Finding the pressure that gives Li2Te (antifluorite) a chosen volume per atom

The question here is at which pressure the volume per atom of Li2Te (antifluorite) reaches 21.76 Å³, to within 0.20 Å³. We answer it with PBEsol calculations in Quantum ESPRESSO. The available settings are 0, 1.5, 3 and 4.5 GPa. Any answer therefore has to be one of these values.

A first run at 0 GPa returns 22.32 Å³. The result so far is too high. Since pressure lowers the volume per atom, the next setting should lie on the side that corrects this, so we ran 3 GPa, which gave 20.37 Å³.

From a linear estimate based on the last two runs, about 0.9 GPa should reach the target. The closest setting available is 1.5 GPa, giving 21.24 Å³. Here the search stops without success. Settings 0 GPa and 1.5 GPa sit next to each other, and their results fall on either side of 21.76 Å³, but neither is close enough. The nearer one is 1.5 GPa, which gave 21.24 Å³. Drawing a straight line between the two results puts the target at roughly 0.8 GPa.